## Candidates for a target density among crystals of space group R3m that contain silver

Objective: identify which of 13 crystals of space group R3m that contain silver has a density of 5.21 g/cm³, within 0.30 g/cm³. The density is calculated with PBEsol in VASP, one candidate at a time. Each candidate's mean atomic mass is available in advance, as listed:

```
candidate	mean atomic mass (u)
SrAg4BiAs	114.7
Ag3Pd3Sn2	110.0
AgCNO	37.5
NiCu4AgSn2	82.3
NbAg3TeS3	80.0
InAgAu	139.9
Li4ZnGaAg2	47.3
AgPdPt4Sn2	154.0
Co2CuAg	72.3
Li3AgPCl	32.5
AlAgTeS	73.6
Ag3Au3Sb2	144.8
TlAgSe2	117.5
```

Guide for crystals of space group R3m that contain silver: a higher mean atomic mass mostly means a higher density, according to earlier results.

First run: Ag3Au3Sb2, giving 12.67 g/cm³. The result is above the target, so the next candidate has a lower mean atomic mass: AlAgTeS, at 73.6 u. It gives 6.04 g/cm³. By a linear estimate from the last two results, the target lies at a mean atomic mass near 64.7 u. Co2CuAg, at 72.3 u, is the closest remaining candidate and gives 9.74 g/cm³. Contrary to expectation, the result for Co2CuAg moved away from the target. This shows that the mean atomic mass does not account for everything. The search continues from here. Since the value exceeds the target, Li3AgPCl is chosen next for its lower mean atomic mass of 32.5 u. Result: 2.76 g/cm³. Joining the last two results by a straight line gives a mean atomic mass of roughly 46.5 u for the target. The closest candidate left is Li4ZnGaAg2, with 47.3 u. It gives 5.31 g/cm³. This crystal is the one sought. The search is complete.